Choosing the pressure that gives Zr2Hf2SeS7 (Cm) a target band gap

Let us find the pressure at which Zr2Hf2SeS7 (Cm) reaches a band gap of 0.25 eV, to within 0.02 eV. We try settings one at a time, calculating each with VASP 6.6.1 at the r2SCAN level. The available settings are limited to 0, 2, 4 and 8 GPa.

At 4 GPa, the first calculation gives 0.48 eV.

We are above the target and need a second point to find the direction. At 8 GPa, the result is 0.26 eV. This is within the tolerance, so the search ends here.